My goal was a band gap of 1.648 eV for MgSnPbBr6 (P312), within 0.020 eV, by adjusting the pressure. I did the calculations in GPAW at the RPBE level. Before these calculations I had relaxed the crystal structures with PBEsol. Runs are possible only at 0, 2, 4, 6 and 8 GPa.

Starting at 0 GPa, I got a value of 1.906 eV.
The value from my first run was too high, and that run had used the last setting available in that direction. That left one side only, so I tried 4 GPa and got 1.757 eV.
A linear estimate from the two latest runs gives about 6.9 GPa. The nearest available setting is 6 GPa, and there the result was 1.661 eV.
This meets the target of 1.648 eV within the tolerance, and I ended the search after three runs.